### Biaxial strain in the (0001) plane and the in-plane stress of TaWMo2Se8 (P3m1)

I wanted to know at which biaxial strain in the (0001) plane the in-plane stress of TaWMo2Se8 (P3m1) reaches 1.699 GPa, within 0.300 GPa. I answered this with calculations using GFN1-xTB in tblite. The answer has to come from runs at -2, -1, +1 and +2 %, as I cannot run at any other setting.

The first run, at -1 %, gives -1.761 GPa. So far the value is too low. Since more stretching needs more tensile stress, I moved to +2 %, which gives 3.200 GPa. Taking the last two runs and joining them by a straight line gives about +1.1 % for the target. Running +1 %, the closest available, gives 1.645 GPa. This is within the tolerance, so I ended the search here.